At what biaxial strain in the (001) plane does the volume per atom of Ba2SmCu3O7 (Pmmm) reach 12.635 Å³, within 0.020 Å³? We answer this with PBEsol calculations in the unnamed plane-wave code. We can carry out calculations at -3, -2, -1 and 0 %, and at no other settings.

The run at 0 % comes out at 13.072 Å³.

So far the result is too high, and stretching a crystal usually gives it more volume. That points to -1 %, which gives 12.922 Å³.

The last two points, joined by a straight line, meet the target at about -2.9 %. We used -3 %, the nearest setting, which gives 12.641 Å³.

Close enough to 12.635 Å³, so the search is complete.